Which of 9 sheets that contain selenium has an energy above the bulk of 0.34 J/m², within 0.01 J/m²? The energy above the bulk is calculated with PBE+D3 in SIESTA 5.4.2, one candidate at a time. From earlier calculations, the candidates have the following layer spacings:

| candidate | form | layer spacing (Å) |
|---|---|---|
| Sb2TeSeS | 2 layers | 9.5849 |
| GaSe | 2 layers | 8.0391 |
| Ga2In2Se3S | 2 layers | 8.2078 |
| LiSbSe2 | 2 layers | 11.8301 |
| Sb4SeS5 | 3 layers | 9.2780 |
| BiSb3Te3Se3 | 2 layers | 9.9859 |
| Sn4Se3S5 | 2 layers | 5.9674 |
| Bi2Sb2Te3Se3 | 2 layers | 9.8693 |
| BiSbTe2Se | 2 layers | 9.9042 |

Within sheets that contain selenium, earlier results indicate that the energy above the bulk is mostly higher where the layer spacing is larger. This guides which candidate comes next.

1. For BiSb3Te3Se3, the first candidate, the energy above the bulk comes out as 0.39 J/m².
2. This is too high, so the next candidate has a smaller layer spacing: Sb2TeSeS, at 9.5849 Å. It gives 0.52 J/m².
3. Against the rule of thumb, Sb2TeSeS lands further from the target. The layer spacing alone does not decide the outcome, and the search continues. A smaller layer spacing should lower the result, so GaSe (8.0391 Å) follows and gives 0.34 J/m².

The search ends here. This crystal meets the target of 0.34 J/m².